# Strain along [1-100] under uniaxial stress needed for a chosen density in WSe2 (P6_3/mmc)

The aim here is to find the strain along [1-100] under uniaxial stress at which WSe2 (P6_3/mmc) has a density of 9.09 g/cm³, give or take 0.01 g/cm³. Each run uses MACE-MPA-0+D3(BJ) in MACE 0.3.16. For this, the options are -1.6, -0.8, 0, +0.8 and +1.6 %, with nothing outside that list.

At -1.6 %, the first result is 9.28 g/cm³.

The current value is too high. It is known that stretching a crystal usually lowers its density, so -0.8 % is the sensible next setting. It gives 9.23 g/cm³.

Using a straight line through the two latest runs, the estimate is about +1.44 %. The nearest setting available is +1.6 %. Result: 9.09 g/cm³.

This is close enough to 9.09 g/cm³, and the search ends.